## Searching films that contain tin for a target surface energy

Among 13 films that contain tin, I want one whose surface energy is 0.595 J/m², within 0.060 J/m². I run PBEsol in the unnamed plane-wave code, one candidate after another. From previous calculations, the candidates have the following mean nearest-neighbour distances:

| candidate | crystal structure | film | mean nearest-neighbour distance (Å) |
|---|---|---|---|
| WGeSn(100) | C2/m | 13.0 Å | 2.7269 |
| PdPtSn8(100) | C222 | 12.9 Å | 2.7006 |
| SnSe(001) | rock salt | 11.9 Å | 2.7537 |
| Mn3Sn(0001) | P6_3/mmc | 4.2 Å | 2.5200 |
| Cu2Sn3(0001) | P6_3/mmc | 6.3 Å | 2.6389 |
| SrSnS2(010) | P2_1/c | 17.5 Å | 2.6915 |
| Mg2PtSn(11-20) | P6_3/mmc | 11.5 Å | 2.6789 |
| In3Au2Sn(10-11) | R-3m | 12.0 Å | 2.7951 |
| Ni3Sn(100) | Pmmn | 10.5 Å | 2.5215 |
| InSn(010) | C2/m | 11.8 Å | 3.1682 |
| NiSn(110) | Pnma | 9.6 Å | 2.5057 |
| SnPbO3(110) | Cmcm | 9.3 Å | 2.0938 |
| SiGeSnN4(100) | P2_1/m | 14.2 Å | 1.8024 |

My choice follows earlier results for films that contain tin, in which the surface energy is mostly lower where the mean nearest-neighbour distance is larger. I begin with SiGeSnN4(100) and get a surface energy of 1.897 J/m². The result is above the target, so the next pick has a larger mean nearest-neighbour distance. That is Cu2Sn3(0001), with 2.6389 Å, and it gives 0.796 J/m². The last two results, joined by a straight line, point to a mean nearest-neighbour distance of about 2.7916 Å. I pick In3Au2Sn(10-11), at 2.7951 Å, and get 0.720 J/m². A straight line through the last two results puts the target at a mean nearest-neighbour distance of about 3.0520 Å. Of those left, InSn(010) comes nearest, at 3.1682 Å. It gives 0.440 J/m². I made four runs in total and found nothing. Judging by those results and the search rule, the wanted mean nearest-neighbour distance lies between 2.7951 Å and 3.1682 Å. I have no untried candidate there. The closest I got was 0.720 J/m², for In3Au2Sn(10-11).